# Mean nearest-neighbour distance of Li2O (antifluorite) as a function of share of O replaced by Se

Here the mean nearest-neighbour distance of Li2O (antifluorite) should come out at 2.167 Å, within 0.030 Å. The unknown is the share of O replaced by Se. We search for it with PBE runs in Quantum ESPRESSO. The available settings are 0, 25, 75 and 100 %. No others can be run.

A first calculation at 75 % gives 2.330 Å.

That is too high. A second point is needed to see the trend. At 25 % the value is 2.149 Å.

This meets the target of 2.167 Å. We stop here.

For a more precise answer, interpolate between the runs. Exactly 2.167 Å corresponds to about 30.0 %.